The pressure is sought at which H4SeCN2 (Pmc2_1) has a lattice parameter a of 8.51 Å within 0.02 Å. Each run is an r2SCAN+D3(BJ) calculation in the unnamed plane-wave code. The accessible settings are limited to 0, 1, 2 and 3 GPa.

At 0 GPa, the first result is 8.72 Å. Because pressure usually shortens the lattice parameters, a value that is too high calls for a move to 1 GPa. That setting gives 8.51 Å. This meets the target within the tolerance, and no further runs are needed.